Among 15 crystals of space group F-43m, one is sought whose degree of spin polarisation near the Fermi level lies within 4 % of 98 %. The degree of spin polarisation near the Fermi level is obtained candidate by candidate from LDA calculations in VASP. The mean atomic mass of each candidate is already known and is listed below.

| candidate | mean atomic mass (u) |
|---|---|
| CsKCrF6 | 38 |
| MnAgPtSn | 119 |
| MnAgPtGe | 108 |
| TaMnAlRu | 91 |
| MnAlAgPt | 96 |
| ErCu4Pt | 103 |
| CsKMoF6 | 42 |
| InCoCuAu | 109 |
| LaDyZnCd | 120 |
| MnFeCoSi | 49 |
| VAlFeCo | 48 |
| FeCoRhSi | 61 |
| Co2NiSn | 74 |
| MnAgPtPb | 141 |
| MnCoAgSn | 85 |

Within crystals of space group F-43m, earlier work shows that a lower degree of spin polarisation near the Fermi level is mostly found together with a higher mean atomic mass, and candidates are chosen accordingly. The first candidate is Co2NiSn, with a degree of spin polarisation near the Fermi level of 64 %. The result falls short of the target. The next candidate is therefore CsKCrF6, whose mean atomic mass is lower at 38 u, and it yields 100 %. This crystal meets the target within the tolerance and is the one sought, found after two runs.